The volume per atom required for Be2C (antifluorite) to have a pressure of -14.6 GPa, within a tolerance of 2.0 GPa, is found through a series of LDA calculations in the unnamed plane-wave code. Calculations are available only at the settings 6.219, 6.359, 6.375, 6.383, 6.476, 6.578, 6.765, 7.036 and 7.398 Å³.

The first run, at 6.375 Å³, gives 3.7 GPa. The value obtained so far is too high. Since a smaller volume means a higher pressure, the next run uses 6.476 Å³, which gives 0.2 GPa. A straight line through the last two runs reaches the target at about 6.903 Å³. The nearest available setting is 7.036 Å³, which gives -15.4 GPa. The run at 7.036 Å³ gives -15.4 GPa, which meets the target of -14.6 GPa. The search required three runs.